Searching among crystals that contain niobium for a chosen density of states near the Fermi level

The search here runs through 13 crystals that contain niobium, looking for a density of states near the Fermi level of 0.348 states/eV per atom within 0.030 states/eV per atom. Each candidate is calculated in turn with vdW-DF-cx, using VASP.

As a starting point, here is the mean nearest-neighbour distance of each candidate from earlier calculations.

```
candidate,mean nearest-neighbour distance (Å)
NbN (P-62m),2.0792
TiNbN2 (P4/mmm),2.1586
NbWS4 (P-6m2),2.4418
LaNbO3 (cubic perovskite),2.1975
Zr2HfNbN4 (P-6m2),2.2363
NbSe2 (R3m),2.6041
NbO2 (R3m),2.0890
HfNbV2N4 (P-6m2),2.1102
NbRu (CsCl type),2.7292
NbN (WC type),2.2205
Nb2CoNi2Si4 (P3m1),2.3537
NbC (rock salt),2.2416
NbTe2 (R3m),2.7955
```

Guided by earlier results for crystals that contain niobium, the search relies on the finding that those with a larger mean nearest-neighbour distance mostly show a higher density of states near the Fermi level.

The first candidate is NbSe2, and its density of states near the Fermi level comes out as 0.908 states/eV per atom.

Above the target, then. Next in line is NbC, chosen for its smaller mean nearest-neighbour distance of 2.2416 Å, and it gives 0.373 states/eV per atom.

This is the crystal the search was looking for, found after two runs.